Searching crystals of four elements for a target density

We look for a crystal with a density of 7.411 g/cm³, allowing 0.200 g/cm³, among 10 crystals of four elements. One candidate at a time is calculated with LAK in VASP 6.6.1. The table below lists each candidate with its mean atomic mass, which is known in advance.

```
candidate	structure	mean atomic mass (u)
NaSrTa2O6	Cmmm	56.85
KSeCN	Pbcm	36.02
AlBPN	Pmc2_1	20.69
Y2Sc2InN5	R-3m	45.26
SrCaTi2O6	Cmcm	31.94
YAlIn2N4	Cm	50.19
Si2Ge4SnPb	I-4	84.07
NbWSi3Ge	Cm	72.27
ZrTiPb2O6	P4/mmm	64.95
ZrTi3NbN5	I4mm	39.78
```

Within crystals of four elements, the density has mostly been higher where the mean atomic mass is higher, according to earlier results. This rule, limited to crystals of four elements, steers the choice of candidates.

First calculated is ZrTiPb2O6, and the result is 7.843 g/cm³.

The value is too high. A lower mean atomic mass should help, so NaSrTa2O6 (56.85 u) is next. Its result is 7.328 g/cm³.

That is within the tolerance of the target, and this crystal is the one we wanted.